From 10 crystals of space group R-3m, a crystal is to be identified whose elastic constant C11 is 122 GPa, within 10 GPa. The elastic constant C11 is obtained one candidate at a time from SevenNet-0 calculations in SevenNet.

Earlier calculations provide the volume per atom for every candidate, as shown below.

```
candidate	volume per atom (Å³)
CdSnF4	15.197
MgCuO2	9.703
LaAgO2	19.813
Al4Cd	17.938
Co3NiPd4	13.426
BaPbH6	13.799
YAl4N5	9.754
Eu2TeSe	32.329
VMoN2	9.545
YAgF4	15.508
```

Among crystals of space group R-3m, the elastic constant C11 has in earlier results mostly fallen as the volume per atom rises, and the search is guided accordingly.

1. Starting with MgCuO2, the calculated elastic constant C11 is 179 GPa.
2. Since the value is too high, a candidate with a larger volume per atom is chosen, namely Co3NiPd4 (13.426 Å³). The calculation gives 252 GPa.
3. The value for Co3NiPd4 departs from the target, contrary to expectation from the volume per atom. Other factors evidently play a part. The search proceeds. As the value exceeds the target, the next candidate should have a larger volume per atom. This is LaAgO2, at 19.813 Å³, which gives 129 GPa.

This crystal is therefore the one sought, and the search ends.